The density of SnGeSiC (Cm) as a function of the biaxial strain in the (100) plane

The aim of this part is to find the biaxial strain in the (100) plane at which the density of SnGeSiC (Cm) reaches 4.970 g/cm³, to within 0.010 g/cm³, using PET-OMat-S calculations in UPET. Only the settings -0.75, 0, +0.75 and +1.5 % were available for the runs.

The first run, at +1.5 %, gives 4.852 g/cm³. Physics gives a clear hint here: stretching a crystal usually lowers its density. With the value too low, the next setting to try was 0 %, and it produced 4.943 g/cm³. From a linear estimate based on the last two runs, the target should be reached at about -0.45 %. Running at the nearest available setting, -0.75 %, gives 5.000 g/cm³. Neither -0.75 % nor 0 % meets the tolerance, although the target of 4.970 g/cm³ lies between their results and the two settings are neighbours. The closest result is 4.943 g/cm³, from 0 %. Drawing a straight line between both results gives about -0.36 % for the target.